The question is which isotropic strain gives K2TiF6 (P-3m1) a width of the top valence band of 0.27 eV, within a tolerance of 0.01 eV. Each step is a calculation with r2SCAN, carried out in the unnamed plane-wave code. Runs are available at -5.99, -2.85, 0 and +1.27 % and at no other settings.

A first calculation at 0 % yields 0.18 eV.

Too low, then. With just one result there is no telling which way to turn, so the search tries -5.99 % next and obtains 0.27 eV.

The result sits close enough to the target to count as a hit, and the search finishes after two runs.